Calculations with Hartree-Fock, run in VASP, are used here to find which of 16 crystals that contain magnesium has a cohesive energy of 3.68 eV/atom, within a tolerance of 0.07 eV/atom, testing one candidate at a time. The crystal structures used here had been relaxed beforehand with a different method, r2SCAN.

The following table shows the mean atomic mass of each candidate, a property available before the search begins.

```
candidate	structure	mean atomic mass (u)
MgSe	wurtzite	51.6
MgCdTe2	P-3m1	98.0
MgP2O6	C2/m	20.2
Mg2SiGeN4	I-4	25.7
MgSb2O6	C2/m	40.4
MgS	NiAs type	28.2
MgSe	rock salt	51.6
MgZnO2	P-4m2	30.4
MgC2	C2/m	16.1
Ca2MgO3	P-3m1	25.4
MgAs2O6	C2/m	30.0
Mg2AsN3	Cmc2_1	27.6
MgCdSeS	Pmm2	61.9
MgC2	P4_2/mnm	16.1
CaMgC4	Cmmm	18.7
MgBeC4	Cmmm	13.6
```

The choice of candidates is guided by what earlier results show for crystals that contain magnesium: a higher mean atomic mass usually comes with a lower cohesive energy.

For MgBeC4, tried first, the cohesive energy is 3.77 eV/atom. To bring the value down toward the target, we take MgC2 (C2/m), with a higher mean atomic mass of 16.1 u. Its result is 3.63 eV/atom. The value now falls within the accepted range around the target, so this is the crystal the search was after.